Search over pressure for a target volume per atom of Ca2AuN (Heusler)

At which pressure does the volume per atom of Ca2AuN (Heusler) reach 18.388 Å³, within 0.100 Å³? LAK calculations in VASP answer this. The answer is limited to the computed settings, which are 0, 2.5, 5, 7.5 and 10 GPa.

Starting at 0 GPa, the run gives 19.499 Å³. The current result is too high, and pressure lowers the volume per atom. The search therefore moves to 2.5 GPa. This gives 18.964 Å³.

A linear estimate through the last two points gives about 5.2 GPa, so the next run is at 5 GPa. It yields 18.382 Å³. The result lies within the tolerance, and the search stops here.

Below is a list of all runs, in the order in which they were made.

| pressure (GPa) | volume per atom (Å³) |
|---|---|
| 0 | 19.499 |
| 2.5 | 18.964 |
| 5 | 18.382 |